Using the unnamed code with r2SCAN, the elastic constant C33 is calculated for candidates from 15 crystals that contain tantalum, one at a time, until one reaches 561 GPa within 20 GPa. Earlier calculations give the following values of formation energy for the candidates.

| candidate | structure | formation energy (eV/atom) |
|---|---|---|
| Ta2MoN3 | P-6 | −0.9508 |
| Ta2VN3 | P-6 | −1.2442 |
| TaVC2 | P-3m1 | −0.3306 |
| TaNb2C3 | P-3m1 | −0.7139 |
| TaAl2Rh | P4/mmm | −0.5132 |
| Ta2WCN2 | P3m1 | −0.9018 |
| Ta2NbC3 | I4/mmm | −0.7305 |
| TaAlNiCu | P4mm | −0.2739 |
| TaW3 | P4_2/mmc | 0.0654 |
| Ta2Mo2CN | I-4m2 | −0.4929 |
| TaNbRu2 | P4/mmm | −0.3299 |
| TaVW2 | P4/mmm | −0.0333 |
| TaAl3 | I4/mmm | −0.3711 |
| TaWGe | I4mm | 0.0657 |
| Hf2TaC3 | P-3m1 | −1.0425 |

Among crystals that contain tantalum, a higher formation energy has mostly gone with a lower elastic constant C33 in earlier results. This trend is used to choose which candidate to try. Ta2MoN3 is taken first, and its elastic constant C33 is 596 GPa. Since the result is above the target, Ta2WCN2 is chosen next for its higher formation energy of −0.9018 eV/atom. Its result is 882 GPa. With Ta2WCN2 the value drifted away from the target instead of approaching it. This indicates that the formation energy is not the whole story, and the search continues. With the value above the target, a candidate with a higher formation energy is needed, and TaNbRu2 (−0.3299 eV/atom) gives 350 GPa. Drawing a straight line through the two latest results gives a formation energy of about −0.5567 eV/atom. TaAl2Rh, with −0.5132 eV/atom, is the nearest of those remaining and gives 241 GPa. TaAl2Rh does not follow the expected trend: its result is further from the target. The formation energy alone is therefore not a reliable guide, and the search carries on. With the value below the target, a candidate with a lower formation energy is needed, and Ta2NbC3 (−0.7305 eV/atom) gives 735 GPa. A straight line through the two most recent results gives an estimated formation energy of −0.6540 eV/atom for the target. TaNb2C3, whose formation energy of −0.7139 eV/atom is the nearest available, gives 567 GPa. The answer is TaNb2C3, with 567 GPa, found after six runs.